## Uniaxial strain along z needed for the target volume per atom of InP (zinc blende)

At which uniaxial strain along z does the volume per atom of InP (zinc blende) come to 25.70 Å³, within 0.06 Å³? We answer this with PBE calculations in the unnamed plane-wave code. Runs are possible only at -3, -2.5, -2, -1.5, -1, -0.5, 0, +0.5, +1, +1.5, +2 and +2.5 %.

The first run, at 0 %, gives 26.46 Å³. The value so far is too high. Since stretching a crystal usually gives it more volume, the next run used -3 %, which gave 25.66 Å³. The target, 25.70 Å³, is met within tolerance. Search complete.